This search concerns HgTe (zinc blende). We want the share of Hg replaced by Cd at which its longitudinal speed of sound is 2.647 km/s, within 0.020 km/s. All runs use PET-MAD-S 1.6 in UPET. Only the settings 0, 25, 50, 75 and 100 % can be used for the runs.

Run 1 is at 75 %. We get 2.840 km/s. Too high. With only one run, the direction is unknown. So we try 50 % next and get 2.714 km/s.

From the last two runs, a straight line points to about 37 %. We use 25 %, the nearest available setting. The result is 2.651 km/s. We are close enough to 2.647 km/s now, so we stop. In total we made three runs.